### Finding the biaxial strain in the (100) plane at which GeSe (Pnma) reaches a target band gap

Calculations with rVV10 in VASP are used to locate the biaxial strain in the (100) plane at which GeSe (Pnma) has a band gap of 0.592 eV, within 0.020 eV. Calculations are available only at -2, -1, 0, +1 and +2 %.

A first calculation at -2 % yields 0.419 eV. A value that is too low at the extreme setting of the range leaves only one direction open. The search continued with -1 % and obtained 0.599 eV. The result is close enough to 0.592 eV to lie within the tolerance, so the search stops here. The runs, interpolated, suggest that exactly 0.592 eV corresponds to about -1.04 %.